Calculations with PBEsol in VASP are used to identify the biaxial strain in the (100) plane that brings the strain normal to the plane of GaCdPd10As2 (Pmmm) to 0.63 %, within 0.10 %. For this purpose, computations are limited to the values -1, -0.5, +0.5 and +1 %.

At +1 %, the first run produces a value of −1.23 %.

The result so far is too low. The relation that a crystal that is stretched in a plane usually gets thinner across it determines the side on which the search continues, and the calculation at −0.5 % yields 0.62 %. This agrees with the target within the tolerance, so no further calculation is required.